For Ti3Nb2Ru5 (P2/m), I searched for the strain along [100] under uniaxial stress that gives a volume per atom of 14.592 Å³ within 0.006 Å³, using PBEsol in VASP. There are no runs outside -0.8, 0, +0.8 and +1.6 %, so intermediate settings cannot be checked.

The initial calculation at 0 % gives 14.631 Å³.

The last value is too high, and stretching a crystal usually gives it more volume. The next setting is therefore -0.8 %, with a result of 14.589 Å³.

That is close enough to 14.592 Å³ to be within the tolerance, so no further runs are needed.

Interpolated between the runs, 14.592 Å³ exactly corresponds to about -0.743 %.